The question is which pressure brings the Young's modulus of AlIr (CsCl type) to 260 GPa, within 2 GPa. Runs with PBE in Quantum ESPRESSO 7.5 are used to find it. The calculations are available only at the following settings: 0, 2.5, 5 and 10 GPa.

A first calculation is made at 10 GPa. It yields 285 GPa. The first run was made at an extreme setting. Its result was too high. This left only the settings on one side as candidates. The next choice was 5 GPa, which gave 261 GPa. This result lies within the tolerance, so the search ends here.